Our task is to find the biaxial strain in the (001) plane at which AlGaCu2O4 (Pnnm) has a minimum direct gap of 1.899 eV, within 0.020 eV. Calculations with PBE, run in GPAW, will answer it. Before these calculations, the structures were relaxed with a different method, PBEsol. Only the settings -4.5, -3, -1.5 and 0 % are open to calculation, and no values in between can be tried.

The search opens with a run at 0 %, which gives 1.525 eV.

An extreme setting was used first, and it produced a value below what we want. The search can only go one way from there. The next run, with −3 %, gives 1.786 eV.

A straight line through the last two runs reaches the target at about −4.3 %. The nearest setting available is −4.5 %, which gives 1.908 eV.

The search is finished, since this value is close enough to 1.899 eV. It took three runs.